## Target minimum direct gap within crystals that contain tin

Among 11 crystals that contain tin, one with a minimum direct gap of 0.57 eV, within 0.10 eV, is sought. Each candidate gets its own LDA calculation in GPAW 26.7.0. Mean nearest-neighbour distance of each candidate, from earlier calculations:

| candidate | structure | mean nearest-neighbour distance (Å) |
|---|---|---|
| Ca2ZrSnO6 | Fm-3m | 2.16 |
| ZrPdSn | half-Heusler | 2.71 |
| Sn3SeS5 | P3m1 | 2.57 |
| Sr2TiSnO6 | P4mm | 2.08 |
| ZnSnSe2 | R3m | 2.52 |
| ScAuSn | half-Heusler | 2.75 |
| SnS2 | P6_3mc | 2.55 |
| BeSnP2 | I-42d | 2.24 |
| Si11Sn | R3 | 2.35 |
| NaLaSn2O6 | Fm-3m | 2.15 |
| ZrGeSn2O8 | Cmm2 | 1.96 |

Guide for the choice: in earlier results for crystals that contain tin, mean nearest-neighbour distance and minimum direct gap mostly move in opposite directions, a larger mean nearest-neighbour distance with a smaller minimum direct gap.

The first candidate is ZrGeSn2O8. Its minimum direct gap comes out as 2.15 eV.

That is too high, so the next candidate should have a larger mean nearest-neighbour distance: Si11Sn, with 2.35 Å, which gives 0.79 eV.

Since the value is too high, ZnSnSe2 is tried next for its larger mean nearest-neighbour distance of 2.52 Å. It gives 0.63 eV.

Close enough to 0.57 eV, so this crystal is the one looked for.